Screening crystals of space group P-4m2 for minimum optical phonon frequency

Among 12 crystals of space group P-4m2, one with a minimum optical phonon frequency of 92.21 cm⁻¹, to within 2.00 cm⁻¹, is sought. Each candidate is calculated in turn with SevenNet-0 in SevenNet 0.13.0.

Below is the bulk modulus of each candidate, taken from earlier calculations.

| candidate | bulk modulus (GPa) |
|---|---|
| Si7Sn | 77.62 |
| Th2BiPTe2 | 70.88 |
| ZrNbO4 | 137.88 |
| Mg2CuAgAs2 | 76.41 |
| In2SbP | 41.41 |
| TiAl2Co2Ni | 122.78 |
| Na2CdFeAs2 | 23.71 |
| Co3Rh3WMo | 223.77 |
| Si7Ge | 88.50 |
| KMnCuN2 | 64.94 |
| HfNbO4 | 152.07 |
| LuTaS4 | 111.17 |

Earlier data on crystals of space group P-4m2 show that the minimum optical phonon frequency is mostly higher where the bulk modulus is higher. This holds for crystals of space group P-4m2 and directs the search.

For Si7Ge, the first candidate, the minimum optical phonon frequency comes out as 109.23 cm⁻¹. Too high, so the search moves to a lower bulk modulus. In2SbP, with 41.41 GPa, gives 53.55 cm⁻¹. By a straight line through the two latest results, the target lies near a bulk modulus of 74.11 GPa. The nearest remaining candidate is Mg2CuAgAs2, with 76.41 GPa, which gives 49.16 cm⁻¹. Contrary to the rule, Mg2CuAgAs2 leads away from the target. The bulk modulus alone does not decide the outcome, and the search continues. With the value too low, the next candidate is Si7Sn, with a higher bulk modulus (77.62 GPa). It yields 90.89 cm⁻¹. The crystal matches the target of 92.21 cm⁻¹. The search ends after four runs.